**Setting the mean nearest-neighbour distance of NaZr2BiO6 (R3) by adjusting the biaxial strain in the (10-10) plane**

At what biaxial strain in the (10-10) plane does NaZr2BiO6 (R3) get a mean nearest-neighbour distance of 2.123 Å, within 0.001 Å? Calculations with MACE-MPA-0+D3(BJ) in MACE 0.3.16 answer that. The available runs are at -2, -1, 0, +1 and +2 %, and computing at any other setting was not possible.

Starting at 0 %, the result is 2.129 Å. Given that stretching a crystal usually moves its atoms apart and that the result is too high, −2 % is next. That run returned 2.119 Å. The last two results, joined by a straight line, hit the target at roughly −1.2 %. So next is −1 %, giving 2.123 Å. Close enough: the result is within tolerance, and three runs were needed in total.